The ionisation energy of films that contain zinc: locating a target value

The task is to find, among 11 films that contain zinc, a crystal whose ionisation energy is 2.644 eV. A deviation of 0.090 eV is allowed. The calculations use PBE+D3(BJ) in CP2K 2026.2, one crystal after another. The structures used here come from an earlier relaxation with PBE. From earlier calculations, each candidate has a known band gap. The table gives them.

\begin{tabular}{lrrr}
\hline
candidate & crystal structure & film & band gap (eV) \\
\hline
Li5Zn7Cu2P7(110) & – & 14 Å, Cu at the surface & 0.558 \\
Zn5TeSe2S2(100) & I-4m2 & 6.1 Å & 1.468 \\
ZnCdTeSe(11-20) & P3m1 & 4.3 Å & 2.478 \\
MgZn2O3(11-20) & P3m1 & 6.5 Å & 1.789 \\
Li5Zn7In2P7(110) & – & 14 Å, In at the surface & 0.848 \\
ZnSnO3(0001) & R-3 & 19.1 Å & 1.511 \\
ZnGeN2(100) & Pna2\_1 & 8.3 Å & 1.103 \\
Mg3Zn2O5(010) & Immm & 8.6 Å & 2.371 \\
ZnCd2S3(11-20) & P3m1 & 4.1 Å & 2.312 \\
Ba3Zn2As4(010) & C2/m & 4.5 Å & 0.384 \\
ZnSnN2(100) & Pca2\_1 & 5.9 Å & 0.488 \\
\hline
\end{tabular}

Earlier results for films that contain zinc show that those with a larger band gap mostly have a higher ionisation energy. We use this to choose the next candidate.

For ZnCd2S3(11-20), the first candidate, we get 6.086 eV. The result lies above the target. So we turn to Ba3Zn2As4(010), which has a smaller band gap of 0.384 eV. Its value is 2.668 eV. So this is the crystal we wanted. The search took two runs.